Target for HfAu2 (I4/mmm): a Fermi velocity of 3.274 ×10⁵ m/s, within 0.009 ×10⁵ m/s. I change the pressure and calculate each setting with r2SCAN in VASP 6.6.1. Runs are possible at 0, 3, 6 and 9 GPa and at no other setting.

The first run, at 0 GPa, gives 3.298 ×10⁵ m/s.
My starting point was already at the end of the range, and the result there was too high. That leaves only one direction to go, so the next run was 6 GPa, which gave 3.216 ×10⁵ m/s.
The last two runs, joined by a straight line, point to about 1.8 GPa. The closest I can take is 3 GPa, which gives 3.252 ×10⁵ m/s.
I have to stop without a match. The target of 3.274 ×10⁵ m/s falls between the results for 0 GPa and 3 GPa, and no setting lies between those two. Neither result is close enough. 3 GPa comes nearest, at 3.252 ×10⁵ m/s. Interpolating linearly, the target would be reached at about 1.6 GPa.

I list every run so far below, in the order in which it was made.

| pressure (GPa) | mean Fermi velocity (×10⁵ m/s) |
|---|---|
| 0 | 3.298 |
| 6 | 3.216 |
| 3 | 3.252 |